# Tuning the in-plane stress of SnO2 (rutile) through the biaxial strain in the (110) plane

Which biaxial strain in the (110) plane brings the in-plane stress of SnO2 (rutile) to −5.270 GPa, give or take 1.000 GPa? Runs with r2SCAN+SOC in the unnamed code settle it. The available runs cover -2, -1, +1 and +2 % and nothing in between.

We start at +1 % and obtain 5.209 GPa. So far the result is too high, and more stretching needs more tensile stress. That points the search toward −1 %, where the value becomes −5.794 GPa. With the target reached within the tolerance, no further runs are needed. In total the search took two runs. Between the runs, interpolation puts the exact value of −5.270 GPa at about −0.90 %.